Runs with PBE+D4 in VASP 6.6.1 are used to find the biaxial strain in the (0001) plane at which SiO2 (P3_221) reaches a strain normal to the plane of 0.08 %. A deviation of up to 0.02 % is accepted. Runs are possible only at -1, -0.5, +0.5 and +1 %.

First run: at +1 %, the value is -0.14 %. So far the result is too low. Since a crystal that is stretched in a plane usually gets thinner across it, the next run uses +0.5 %. The result is -0.07 %.

A linear estimate from the last two runs points to about -0.57 %. We run at -0.5 %, the closest setting available. The result is 0.09 %. This falls within the tolerance of the target value, 0.08 %. The search ends after three runs.

Here are the runs described above, listed in the order made.

```
strain (%)  normal strain (%)
1                       -0.14
0.5                     -0.07
-0.5                     0.09
```